Search among crystals of space group P4/m for a target band gap

The task is to find which of 10 crystals of space group P4/m has a band gap of 1.9 eV, within 0.1 eV. The band gap is calculated for one candidate at a time, with PBE in SIESTA.

The following table gives the formation energy of each candidate. The values come from earlier calculations.

| candidate | formation energy (eV/atom) |
|---|---|
| Cs2GeSnI6 | -1.16 |
| Li5LaSi4 | -0.14 |
| Li2TaNbO6 | -2.69 |
| Ta2Ga3 | -0.12 |
| Sr4Zr3HfO12 | -3.50 |
| Li2SnPbI6 | -0.85 |
| Sr4ZrHf3O12 | -3.53 |
| Tl2SnPbI6 | -0.81 |
| Sr2HfSnO6 | -2.84 |
| Na2SnPbI6 | -0.98 |

The choice of candidates is guided by earlier results. For crystals of space group P4/m, those with a higher formation energy mostly have a smaller band gap. Candidate 1 is Sr4ZrHf3O12, with a band gap of 3.9 eV. Too high a value calls for a higher formation energy. The next candidate is Cs2GeSnI6, at -1.16 eV/atom. The result is 0.5 eV. Too low a value calls for a lower formation energy. The next candidate is Li2TaNbO6, at -2.69 eV/atom. The result is 1.9 eV. The tolerance is met. The search ends after three runs.